# A target minimum direct gap sought within crystals of four elements

The aim is to identify, among 11 crystals of four elements, one whose minimum direct gap equals 3.29 eV within 0.10 eV. Each candidate is calculated separately in GPAW 26.7.0 using PBEsol. Relaxation of the crystal structures had been carried out beforehand with PBE.

The mean atomic mass of each candidate is already known and is listed below.

\begin{tabular}{lr}
\hline
candidate & mean atomic mass (u) \\
\hline
Ba6SiTeN2 (P-6m2) & 100.77 \\
Y2GaInO6 (P-6m2) & 45.83 \\
TiSiCO6 (P2) & 20.44 \\
Sr2SnPbO6 (C2/m) & 59.71 \\
Sc2Al3GaN6 (Cm) & 27.05 \\
TiSnPb2O6 (P4/mmm) & 67.70 \\
NaLiNb2O6 (R3) & 31.17 \\
LiTi2BiO6 (Pmm2) & 40.76 \\
Cs4ZrSnI12 (R-3m) & 125.80 \\
Sc2TiGeO7 (Cmc2\_1) & 29.31 \\
Li2TiWO6 (R3) & 34.16 \\
\hline
\end{tabular}

For crystals of four elements, previous results show a tendency for the minimum direct gap to be smaller where the mean atomic mass is higher. This is used to guide the search.

Calculated first, Ba6SiTeN2 gives a minimum direct gap of 0.40 eV. This lies below the target. With its lower mean atomic mass of 20.44 u, TiSiCO6 is calculated next and gives 3.69 eV. Linear estimation from the two latest results points to a mean atomic mass near 30.21 u. The remaining candidate closest to this is Sc2TiGeO7 (29.31 u), for which the result is 3.22 eV. This lies within the tolerance around the target of 3.29 eV, so this crystal is the one sought. The search required three runs.